**The electron affinity across films with (10-10) faces: looking for a given value**

Which of 10 films with (10-10) faces has an electron affinity of 4.304 eV, within 0.100 eV? To find out, I calculated the electron affinity for one candidate at a time. I used revTPSS in VASP 6.6.1. The crystal structures had been relaxed with PBEsol before these calculations. Earlier calculations provide the band gap of all candidates. These values are listed below.

| candidate | crystal structure | film | band gap (eV) |
|---|---|---|---|
| AlN(10-10) | wurtzite | 10.8 Å | 2.80 |
| Cd3Te2Se(10-10) | – | 12 Å, Se at the surface | 1.39 |
| CdTe(10-10) | – | 12 Å, Te at the surface | 1.47 |
| HgS(10-10) | P6_3mc | 7.2 Å | 0.54 |
| Cd3Te2S(10-10) | – | 12 Å, S at the surface | 1.29 |
| ZnBe3Cd2Te3Se3(10-10) | P31m | 6.1 Å | 2.17 |
| CdS(10-10) | wurtzite | 14.3 Å | 1.55 |
| BeO(10-10) | wurtzite | 9.3 Å | 5.89 |
| GeC(10-10) | wurtzite | 14.0 Å, H-capped | 2.43 |
| Si(10-10) | P6_3/mmc | 10.0 Å, H-capped | 0.79 |

Among films with (10-10) faces, a larger band gap mostly goes with a smaller electron affinity. This is known from earlier results. It helps us choose the next candidate. I started with ZnBe3Cd2Te3Se3(10-10). The calculation gives 3.502 eV. The last result is below the target. So I looked for a smaller band gap. Cd3Te2S(10-10) has a band gap of 1.29 eV and gives 4.227 eV. This crystal meets the target. No further candidates need to be checked.